At which biaxial strain in the (0001) plane does the in-plane stress of Co3NiSi3Ge (R3) reach 6.748 GPa, within 0.700 GPa? This was determined by PET-OMat-S calculations in UPET. Only the following settings can be computed: -2, -1, +1 and +2 %.

The value obtained at +1 %, the starting point, is 3.279 GPa.

The result up to this point is too low. Given that more stretching needs more tensile stress, the setting +2 % is taken next, and it gives 6.295 GPa.

As this lies within the tolerance around the target value, 6.748 GPa, the search stops here after two runs.